Of 12 crystals that contain tantalum, we looked for one with an elastic constant C11 of 73 GPa to within 10 GPa, calculating the elastic constant C11 with PET-OMat-S in UPET for one candidate at a time. Earlier calculations had given the formation energy for every candidate, as listed below.

| candidate | formation energy (eV/atom) |
|---|---|
| ZrTa2Nb2WN6 (P-6) | -1.0606 |
| Ta3NbN2 (P3m1) | -0.8286 |
| MgTaHg6 (P-6m2) | 0.2492 |
| Ti3Ta5C4 (P3m1) | -0.5510 |
| TaRu3Si2 (P4/mmm) | -0.5419 |
| TaCuRhRu (P4mm) | -0.2775 |
| Ta6Si2Ge (P-62m) | -0.3664 |
| Ti3TaC2 (P6_3/mmc) | -0.5996 |
| TaNb2Cr3C6 (P-6) | 0.1323 |
| Ta3Mo3Si2C4 (P3m1) | -0.3878 |
| TaAl10W (P312) | -0.1630 |
| LiYTa (P6_3/mmc) | 0.4531 |

In earlier results for crystals that contain tantalum, the elastic constant C11 was mostly lower when the formation energy was higher. The candidates were chosen with this in mind.

First, TaCuRhRu was calculated and gave 284 GPa. The value exceeded the target, so we moved to a higher formation energy and took LiYTa (0.4531 eV/atom), which gave 80 GPa. This was the crystal being looked for, and the search ended there.